**Search among crystals that contain lithium for a given Young's modulus**

This entry records a search among 14 crystals that contain lithium for one with a Young's modulus of 99.12 GPa, to within 3.00 GPa. Candidates are calculated one after another using SevenNet-0 in SevenNet. The volume per atom of each candidate is known from earlier calculations and is listed below.

```
candidate,structure,volume per atom (Å³)
NaLiMgC2O6,R3,10.604
Ca4Li7Al,P2/m,26.503
LiMgAlF6,P-31c,10.251
Na2Li2TeSe,R3m,25.553
Li2V3MnO8,R3m,10.871
Li2SnTe3,Cc,32.699
Li3Bi,Fm-3m,18.820
LiNi6P4,P-6m2,11.829
Li4Mg,C2/m,19.971
LiNbS2,P-6m2,16.042
LiBi,P4/mmm,23.909
Li2VCoS4,C2/m,14.930
Na2Li2SeS,R3m,21.503
Ba2LiAlO4,P4/mmm,15.562
```

Previous results for crystals that contain lithium point to an opposing tendency, namely that a larger volume per atom mostly accompanies a lower Young's modulus. This informs the choice. Starting with Li3Bi, the result was 22.24 GPa. As the value is too low, the search moved to a smaller volume per atom, choosing LiMgAlF6 (10.251 Å³). The calculation gave 121.51 GPa. A linear estimate from the last two results placed the target at a volume per atom of about 12.184 Å³. The nearest candidate left was LiNi6P4 (11.829 Å³), which gave 100.04 GPa. The result matches the target of 99.12 GPa, so this is the crystal that was looked for. The search took three runs.